Adjustment of biaxial strain in the (001) plane to set the mean nearest-neighbour distance of BAs (zinc blende)

The aim was to find the biaxial strain in the (001) plane at which the mean nearest-neighbour distance of BAs (zinc blende) reached 2.0982 Å, within 0.0020 Å. This was answered with PBEsol calculations in GPAW 26.7.0. Runs were possible only at the following settings: -1.5, 0, +1.5 and +3 %.

The run at 0 % came first and gave 2.0674 Å.

The value so far was too low. Since stretching a crystal usually moves its atoms apart, the next run used +3 %, which gave 2.0982 Å. At +3 %, with 2.0982 Å, the target was met after two runs.